## Setting the strain along [010] under uniaxial stress to reach a chosen band gap in HfPbO3 (Pbam)

At which strain along [010] under uniaxial stress does the band gap of HfPbO3 (Pbam) come to 2.719 eV? We accept results within 0.004 eV. The calculations use PBE in VASP. The runs are limited to -1, -0.5, 0, +0.5 and +1 %.

We start at 0 %. The result is 2.742 eV. The result is too high. One run is not enough to show the direction. So we also run at -1 %, which gives 2.772 eV. From the last two runs, a straight line puts the target near +0.77 %. We use +1 %, which is nearest. This gives 2.687 eV. The target lies between the results at 0 % and +1 %. So the next run is at +0.5 %, between the two. It gives 2.716 eV. So the target of 2.719 eV is met within the tolerance. It took four runs. To reach exactly 2.719 eV, interpolation between the runs suggests a setting of about +0.442 %.